**Selecting from crystals that contain aluminium by effective electron mass**

Find which of 14 crystals that contain aluminium has an effective electron mass within 0.02 mₑ of 0.41 mₑ. Each candidate is calculated in turn, using r2SCAN in the unnamed plane-wave code.

For reference, earlier calculations provide the minimum direct gap of every candidate:

\begin{tabular}{lrr}
\hline
candidate & structure & minimum direct gap (eV) \\
\hline
Al7As5P2 & R3m & 2.666 \\
YAl4N5 & C2/m & 2.720 \\
AlBiO3 & I4/mcm & 2.181 \\
Al3CuP2Se2 & P-4m2 & 1.214 \\
NbAl2SbO8 & Cm & 3.970 \\
AlGaBN3 & P3m1 & 3.815 \\
ZnAlPSe & R3m & 2.640 \\
NbAlSiGeO8 & I-4m2 & 4.172 \\
AlAuS2 & P6\_3/mmc & 2.220 \\
Al4GaIn7N12 & P3m1 & 0.842 \\
AlGa2AsN2 & C222\_1 & 1.336 \\
Sc2Al2InN5 & R3m & 2.083 \\
Al4Bi2O9 & Pbam & 3.319 \\
Al3GaInAs5 & R3m & 0.944 \\
\hline
\end{tabular}

Earlier results for crystals that contain aluminium show that those with a larger minimum direct gap mostly have a larger effective electron mass. This guides the choice.

First, Al4GaIn7N12: 0.12 mₑ. Below target, so the next candidate has a larger minimum direct gap. This is Al3CuP2Se2, at 1.214 eV, giving 0.41 mₑ. That matches the target within the tolerance, and the search is complete after two runs.